Which of 10 crystals that contain magnesium has a transverse speed of sound of 2.04 km/s, within 0.03 km/s, is settled here by calculating the candidates one after another with PBE in the unnamed code.

For each candidate, the mean nearest-neighbour distance is already known from earlier calculations and is given in the following table.

| candidate | structure | mean nearest-neighbour distance (Å) |
|---|---|---|
| La2MgZn | P4/mmm | 3.3431 |
| MgZn2Cd2S5 | R3m | 2.4216 |
| Mg6Te2SeS3 | P31m | 2.5367 |
| MgZnCd2S4 | Amm2 | 2.4357 |
| MgCd2Se2S | I-4m2 | 2.5873 |
| Mg3CuO4 | P2/m | 2.1051 |
| Mg3In | Cu3Au type | 3.1854 |
| MgMnS2 | P-4m2 | 2.4093 |
| Mg2ZnCdO4 | Cm | 2.0160 |
| MgZn3Se4 | Pm-3m | 2.7035 |

As earlier results for crystals that contain magnesium show, those with a larger mean nearest-neighbour distance tend to have a lower transverse speed of sound, which serves as a guide in choosing candidates.

A first calculation for MgMnS2 yields 2.62 km/s. Next comes MgZn3Se4, chosen for its larger mean nearest-neighbour distance of 2.7035 Å because the last result was too high, and it yields 2.46 km/s. The result is too high, so the next candidate should have a larger mean nearest-neighbour distance: Mg3In, at 3.1854 Å, which gives 2.33 km/s. To bring the value down, the next candidate is La2MgZn, whose mean nearest-neighbour distance is larger at 3.3431 Å. The result is 2.05 km/s. The tolerance is satisfied, which identifies this crystal as the one the search was looking for.